The aim of this experiment is to find the biaxial strain in the (001) plane at which CdSi2SnO7 (C2) has a density of 4.80 g/cm³, with a tolerance of 0.01 g/cm³. The runs use PBE in VASP. The possible settings for a run are limited to -1.5, -0.75, 0, +0.75 and +1.5 %, so the answer has to be found among these values.

The first run, at +0.75 %, gives 4.83 g/cm³. Because stretching a crystal usually lowers its density, a result that is too high tells us which side to search next. The protocol takes +1.5 % and obtains 4.80 g/cm³. This value satisfies the tolerance, so the protocol stops at this point.